This section follows a search for the biaxial strain in the (001) plane at which the volume per atom of KF (rock salt) equals 17.6 Å³ within 0.1 Å³, using PBEsol+D3(BJ) in SIESTA. We cannot choose the setting freely, because runs are possible only at -1, 0, +1 and +2 %.

The first run, at 0 %, gives 17.9 Å³. As stretching a crystal usually gives it more volume, and the present value is too high, the search moves towards −1 %. With this setting we obtain 17.6 Å³. With this value inside the tolerance, the search is complete after two runs.